To find the biaxial strain in the (0001) plane at which the in-plane stress of Al3Ga3SbAs5 (P3m1) comes to -1.621 GPa (within 0.300 GPa), I did a series of PBEsol calculations with the unnamed code. For the setting itself, the options are limited to -2, -1, +1 and +2 %.

The first run, at +1 %, gave 1.444 GPa.

With the current value too high, and given that more stretching needs more tensile stress, the sensible next step was -1 %. It produced -1.546 GPa.

This lands close enough to the target of -1.621 GPa, and the search ended after two runs.